Screening of films that contain antimony for a target ionisation energy

The target is an ionisation energy of 4.897 eV, with a tolerance of 0.030 eV, and the candidates are 12 films that contain antimony. Their ionisation energy is calculated individually with r2SCAN in the unnamed plane-wave code. For each candidate, the table below gives the mean nearest-neighbour distance obtained in previous calculations.

| candidate | crystal structure | film | mean nearest-neighbour distance (Å) |
|---|---|---|---|
| Ga3InSb2As2(11-20) | P3m1 | 10.7 Å | 2.5272 |
| BSbO4(110) | I4_1/amd | 4.4 Å | 1.5999 |
| InSb(110) | zinc blende | 7.0 Å | 2.8333 |
| Al4Sb3As(11-20) | R3m | 10.7 Å | 2.5730 |
| GaHgSbTe(11-20) | R3m | 11.1 Å | 2.6660 |
| Al2Ga3SbP4(11-20) | R3m | 5.9 Å | 2.3686 |
| CoSbS(100) | Pmn2_1 | 3.6 Å | 2.2479 |
| Al4SbAsP2(11-20) | R3m | 6.1 Å | 2.3924 |
| Ga5Bi3Sb2(110) | – | 11 Å, Sb at the surface | 2.6973 |
| Al6SbAs3P2(010) | Cm | 6.1 Å | 2.3811 |
| Al5SbAs3P(11-20) | R3m | 8.1 Å | 2.4263 |
| BeSnSb2(110) | I-42d | 14.9 Å | 2.5389 |

Among films that contain antimony, a larger mean nearest-neighbour distance has mostly gone with a lower ionisation energy in earlier results, and the choice is made accordingly.

1. For CoSbS(100), the first candidate, the calculation gives 4.947 eV.
2. Being above the target, the result points to a crystal with a larger mean nearest-neighbour distance. For Al2Ga3SbP4(11-20), with 2.3686 Å, the calculation gives 5.330 eV.
3. Against the expected tendency, Al2Ga3SbP4(11-20) lies further from the target than the previous candidate. The mean nearest-neighbour distance is thus not the only factor, and the search goes on. Being above the target, the result points to a crystal with a larger mean nearest-neighbour distance. For Ga3InSb2As2(11-20), with 2.5272 Å, the calculation gives 4.895 eV.

With this result the search among the crystals is complete, after three runs.